### Searching crystals that contain gallium for a chosen minimum direct gap

Let's find which of 12 crystals that contain gallium reaches a minimum direct gap of 3.86 eV, within 0.10 eV. The minimum direct gap of each candidate comes from r2SCAN+D4 in the unnamed plane-wave code, one at a time. The table below lists the mean nearest-neighbour distance for every candidate, taken from earlier calculations.

```
candidate	mean nearest-neighbour distance (Å)
Al2GaSbAs2 (P3m1)	2.482
GaAlAs2 (P-4m2)	2.447
GaInSeS (P-6m2)	2.495
Al2Ga2SiO8 (C2/m)	1.768
Zn2GaPN4 (I-4)	1.781
Ga2O3 (R-3c)	1.920
GaSb (wurtzite)	2.640
GaCuSe2 (I-42d)	2.403
GaInCdO4 (Imma)	2.050
Ga2O3 (Cmcm)	1.945
Ga4AsP3 (Amm2)	2.361
Al5Ga3Sb4As4 (Cm)	2.516
```

For crystals that contain gallium, the mean nearest-neighbour distance and the minimum direct gap have mostly moved in opposite directions in earlier results: a larger mean nearest-neighbour distance, a smaller minimum direct gap. That tells us where to look next.

First we calculate Al2Ga2SiO8. The result is 4.54 eV. We're over the target, so the next candidate should have a larger mean nearest-neighbour distance. Ga2O3 (R-3c) has 1.920 Å, and it comes out at 3.90 eV. That is within the tolerance, so this crystal is the one we were looking for, found after two runs.